**How the strain normal to the plane of HfNb3O8 (R-3m) responds to biaxial strain in the (0001) plane**

We seek the biaxial strain in the (0001) plane for which the strain normal to the plane of HfNb3O8 (R-3m) equals −3.078 % within 0.300 %. The calculations are done with r2SCAN using VASP. Calculations could be carried out at -2, -1, +1 and +2 % and at no other settings.

We begin at −1 %. The result is 1.786 %. The result so far is too high. It is known that a crystal that is stretched in a plane usually gets thinner across it. The next run therefore uses +1 %. It gives −1.600 %. A straight line through the last two runs reaches the target at about +1.9 %. The nearest available setting is +2 %. It gives −2.909 %. The result is within the tolerance. No further runs are needed.